# Searching crystals of two elements for a given effective electron mass

Let's find a crystal among 8 crystals of two elements whose effective electron mass is 0.116 mₑ, within 0.010 mₑ. We run VASP 6.6.1 with r2SCAN+D3(BJ) on one candidate at a time. The crystal structures were relaxed beforehand with PBE+D3(BJ), and these calculations start from those structures.

Earlier calculations give us the band gap of every candidate, as listed here:

```
candidate,band gap (eV)
Bi2S3 (Pnma),1.46
Sb2S3 (Pnma),1.34
SnS2 (CdI2 type),1.53
TeSe5 (C2),0.50
Bi2Se3 (R-3m),0.40
InTe (R3m),0.53
HgS (P3_221),1.48
Bi2Te3 (R-3m),0.47
```

To choose the next candidate, we lean on earlier results for crystals of two elements, which show that those with a larger band gap mostly have a larger effective electron mass.

Our first choice is SnS2, and we get 0.395 mₑ. The result exceeds the target. The next choice, InTe, has a smaller band gap of 0.53 eV and gives 0.238 mₑ. Too high. Bi2Te3, whose band gap is 0.47 eV, is smaller in band gap and gives 0.109 mₑ. This result is close enough to 0.116 mₑ, which makes it the crystal we were after.